For ZnSnAs2 (I-42d), I searched for the thickness of a film with (110) faces that brings the ionisation energy to 4.930 eV ± 0.009 eV. All runs used optB88-vdW in CP2K. Only the settings 4.1, 6.2, 8.3 and 10.3 Å are open to me for calculations.

Starting point: 10.3 Å, result 4.885 eV.

Because the first result was too low at the extreme setting, only one side of the range is left to search. I took 6.2 Å next and obtained 4.928 eV.

The result lies within the tolerance of the target, so no further runs are needed.